Which of 12 crystals of space group Pmm2 has an effective hole mass of 0.659 mₑ, within 0.070 mₑ? We calculate the effective hole mass one candidate at a time with PBEsol in VASP. The table below lists the minimum direct gap for every candidate, taken from earlier calculations.

| candidate | minimum direct gap (eV) |
|---|---|
| LaTaSn2O6 | 1.2 |
| Mg8Te7Se | 2.1 |
| CsLuHf2O6 | 4.2 |
| SnPbBi2O6 | 1.0 |
| Ba2ScTaO6 | 1.2 |
| Ta2O5 | 2.6 |
| ScHf2AuO6 | 1.8 |
| Al2GaBAs4 | 0.7 |
| Ga3AlAs4 | 0.8 |
| Mg2Zn2Te3S | 1.1 |
| Sc3Al2GaN6 | 0.8 |
| ZrGe2SnO8 | 0.9 |

In earlier results for crystals of space group Pmm2, minimum direct gap and effective hole mass mostly rise together: a larger minimum direct gap tends to mean a larger effective hole mass. Our first calculation is for Ta2O5, and it gives an effective hole mass of 1.845 mₑ. We need to come down, so we try a smaller minimum direct gap: Ga3AlAs4 at 0.8 eV, which gives 0.113 mₑ. Since the result is below the target, we pick a crystal with a larger minimum direct gap, namely ScHf2AuO6 (1.8 eV). It gives 1.862 mₑ. A linear estimate from the last two results points to a minimum direct gap near 1.1 eV. Among those left, Mg2Zn2Te3S is closest with 1.1 eV, and its result is 0.477 mₑ. Too low. We move to LaTaSn2O6, whose minimum direct gap is larger at 1.2 eV, and get 0.664 mₑ. This crystal is the one we were looking for, and the search stops here.